Finding the pressure at which Zn3CdTe3Se (P3m1) reaches a target mean nearest-neighbour distance

The mean nearest-neighbour distance of Zn3CdTe3Se (P3m1) depends on the pressure. Using PBEsol in VASP, we search for the setting that brings it to 2.5560 Å, within 0.0030 Å. Only the settings 0, 1.5, 3 and 4.5 GPa can be used in the calculations.

The first run, at 4.5 GPa, gives 2.5374 Å. The value obtained so far is too low. Since pressure usually brings the atoms closer together, the next run uses 1.5 GPa, which gives 2.5804 Å. From the last two runs, a linear estimate gives about 3.2 GPa. The next run is made at 3 GPa, the setting closest to it, with the result 2.5576 Å. The result falls within the tolerance, and the search stops after three runs.